### A prescribed volume per atom for CdPTe3 (C2/m) and the biaxial strain in the (001) plane required to reach it

The biaxial strain in the (001) plane at which the volume per atom of CdPTe3 (C2/m) attains 28.0 Å³, to within 0.1 Å³, is to be determined. For this purpose, calculations are carried out with PBE+D3(BJ) using VASP. The settings open to calculation are restricted to -4.5, -3, -1.5 and 0 %.

A first calculation is made at 0 %, giving 29.9 Å³.

The value obtained so far is too high. Since stretching a crystal usually gives it more volume, the next run is made at -3 %, which gives 28.6 Å³.

A straight line through the last two runs reaches the target at about -4.4 %. The nearest available setting is -4.5 %, which gives 28.0 Å³.

This is within the tolerance, and the search ends.

The runs described above are listed in the table below in the order in which they were carried out.

| strain (%) | volume per atom (Å³) |
|---|---|
| 0 | 29.9 |
| -3 | 28.6 |
| -4.5 | 28.0 |